The search covers 13 crystals of space group C2/m, of which one with an effective hole mass of 3.513 mₑ, to within 0.100 mₑ, is required. Each candidate is calculated individually with PBE+D3(BJ) in VASP 6.6.1. Previous calculations supply the following values of the minimum direct gap for the candidates.

| candidate | minimum direct gap (eV) |
|---|---|
| Hf2SnS6 | 1.326 |
| AlAuCl4 | 1.835 |
| Ga3Te2Se | 0.767 |
| ZrHf2TiS8 | 0.346 |
| GaInSe2 | 0.839 |
| GaAgCl4 | 2.021 |
| ScCuBr4 | 0.352 |
| PtSn3S8 | 1.071 |
| InSbS3 | 1.228 |
| CdSbS3 | 1.240 |
| LiPH2O2 | 5.220 |
| PSeS | 0.601 |
| WMoS4 | 1.555 |

Previous results for crystals of space group C2/m indicate that the effective hole mass is mostly larger where the minimum direct gap is larger. This relation informs the selection.

The search begins with PtSn3S8, whose effective hole mass is calculated to be 0.717 mₑ.

The result lies below the target. A candidate with a larger minimum direct gap is therefore selected, namely LiPH2O2, at 5.220 eV, and its calculation yields 3.443 mₑ.

With this value, the crystal meets the target of 3.513 mₑ and the search is complete after two runs.